I look among 8 crystals of space group Cm for one with a formation energy of -0.84 eV/atom, to within 0.03 eV/atom. Each candidate is calculated in turn with r2SCAN+D3(BJ) in VASP 6.6.1. The mean nearest-neighbour distance of every candidate is known from earlier calculations. I list them here.

<table>
<tr><th>candidate</th><th>mean nearest-neighbour distance (Å)</th></tr>
<tr><td>Zr2HfSnTe8</td><td>2.895</td></tr>
<tr><td>Bi2Te2S</td><td>2.812</td></tr>
<tr><td>TaMoSe4</td><td>2.550</td></tr>
<tr><td>NbW3SeS7</td><td>2.418</td></tr>
<tr><td>Zr3SnS8</td><td>2.558</td></tr>
<tr><td>Al8Te2Se3S3</td><td>2.422</td></tr>
<tr><td>ZrSn3Te8</td><td>2.930</td></tr>
<tr><td>Ti2Sn3Se5S5</td><td>2.527</td></tr>
</table>

My choice follows earlier results for crystals of space group Cm, in which a larger mean nearest-neighbour distance mostly came with a higher formation energy.

Run 1 is Bi2Te2S, giving -0.24 eV/atom.

Too high, so next a crystal with a smaller mean nearest-neighbour distance: Ti2Sn3Se5S5, at 2.527 Å. It gives -0.85 eV/atom.

This crystal meets the target of -0.84 eV/atom, and the search is over.